Which of 10 crystals that contain indium has a shear modulus of 29 GPa, within 1 GPa? We answer this by calculating the shear modulus with WC in SIESTA, one candidate after the other. We start from the mean nearest-neighbour distance of the candidates, taken from earlier calculations and collected in the table below.

```
candidate   structure  mean nearest-neighbour distance (Å)
YIn3N4          Pm-3m                                2.373
InBi           P4/nmm                                3.130
AgInTe2         I-42d                                2.783
Al2GaInSe6         R3                                2.564
ScInCu2O4       P-3m1                                1.910
In2S3            R-3c                                2.572
In2BrCl          R-3m                                3.168
Ga3InSb4        P-43m                                2.697
In3Pb            Cmmm                                3.277
AlInSbP         P-4m2                                2.555
```

The search is guided by a trend seen in earlier results for crystals that contain indium. Those with a larger mean nearest-neighbour distance mostly have a lower shear modulus. The search begins with ScInCu2O4, whose shear modulus is 35 GPa. Since the value is too high, we pick AlInSbP, whose mean nearest-neighbour distance is larger at 2.555 Å. The calculation gives 29 GPa. That settles it after two runs: this crystal is the one we were looking for.